At which strain along [0001] under uniaxial stress does the mean nearest-neighbour distance of GaAlAs2 (R3m) come to 2.468 Å, within 0.001 Å? I tried to answer this with PBEsol calculations in GPAW 26.7.0. Only the following settings could be computed: 0, +1.2, +2.4 and +3.6 %.

My first run, at 0 %, gives 2.461 Å. So far the value was too low. It is well established that stretching a crystal usually moves its atoms apart, so the next setting to try was +2.4 %, and it gave 2.468 Å. That is close enough to the target of 2.468 Å, so the search ends after two runs.